Selection from crystals that contain gallium by mean nearest-neighbour distance

Which of 13 crystals that contain gallium has a mean nearest-neighbour distance of 2.03 Å within 0.02 Å? To answer this, the mean nearest-neighbour distance was calculated candidate by candidate using PBE in VASP 6.6.1.

Known values of the mean atomic mass for the candidates are as follows.

| candidate | mean atomic mass (u) |
|---|---|
| Ga4SbP3 (Amm2) | 62 |
| AlGa2PN2 (I-4m2) | 38 |
| AlGaIn6S8 (Amm2) | 65 |
| Ti4Ga2FeCo5 (Amm2) | 57 |
| Sc2GaIn2N5 (R3m) | 46 |
| MnGaCu2Se4 (I-4) | 71 |
| LaGaBi2O6 (R3) | 72 |
| AlGa4SbAs4 (Imm2) | 73 |
| AlGaInAs3 (Cm) | 73 |
| Ga5InN6 (Cm) | 46 |
| ScGa5Co (P4/mmm) | 65 |
| La2AlGaO6 (C2/m) | 47 |
| Sc3Al4GaN8 (R-3m) | 27 |

Among crystals that contain gallium, a higher mean atomic mass has mostly gone with a larger mean nearest-neighbour distance in earlier results, and the selection was made accordingly.

The first candidate is AlGaIn6S8, with a mean nearest-neighbour distance of 2.50 Å. Since the value exceeds the target, AlGa2PN2 was taken next because of its lower mean atomic mass of 38 u. The result is 2.04 Å. AlGa2PN2 meets the target with 2.04 Å, after two runs.